At which strain along [0001] under uniaxial stress does the density of La2Lu2Y2O9 (P3m1) reach 7.35 g/cm³, within 0.01 g/cm³? Calculations with PBE in the unnamed plane-wave code can answer this. Runs were possible at a fixed set of settings only. These were -2.4, -1.2, 0, +1.2 and +2.4 %.

The first run is at 0 %. It gives 7.27 g/cm³.
It is known that stretching a crystal usually lowers its density. With the value too low, the search turns to -1.2 %. The result there is 7.31 g/cm³.
A straight line through the last two runs hits the target at about -2.4 %. The nearest available setting is -2.4 %. It gives 7.35 g/cm³.
That is within the tolerance, and the search ends.

All of these runs are collected in the table below. They appear in the order they were made.

| strain (%) | density (g/cm³) |
|---|---|
| 0 | 7.27 |
| -1.2 | 7.31 |
| -2.4 | 7.35 |